Calculations with PBE+D3(BJ) in VASP are used to find the biaxial strain in the (100) plane at which ZrHf3Se8 (C2/m) attains a strain normal to the plane of −0.431 %, to within 0.080 %. Calculations are available only at the settings -2, -1, +1 and +2 %.

The search begins at +2 %, where the result is −0.819 %. Physical reasoning fixes the next step. The present value is too low, and a crystal that is stretched in a plane usually gets thinner across it, so the search continues with −1 %, giving 0.381 %.

A straight line through the last two runs reaches the target at about +1.0 %. The nearest available setting is +1 %, which gives −0.396 %. The target of −0.431 % is thereby met within the tolerance, and the search ends after three runs.

In the order in which they were performed, the runs are as follows.

```
strain (%)	normal strain (%)
2	-0.819
-1	0.381
1	-0.396
```